Finding the biaxial strain in the (001) plane at which HfTi2GeO8 (Pmm2) reaches a target minimum direct gap

Calculations with rev-vdW-DF2 in CP2K 2026.2 are used to locate the biaxial strain in the (001) plane at which HfTi2GeO8 (Pmm2) has a minimum direct gap of 2.870 eV, within 0.040 eV. The geometries had been optimized with r2SCAN+rVV10 prior to the calculations reported here. Calculations are available only at -3, -2, -1 and 0 %.

The initial run is made at 0 % and gives 2.184 eV. A value that is too low at the extreme setting of the range leaves only one direction open. The search continued with -1 % and obtained 2.408 eV. A straight line through the last two runs reaches the target at about -3.1 %. The nearest available setting is -3 %, which gives 2.896 eV. With this result inside the tolerance, the search is complete.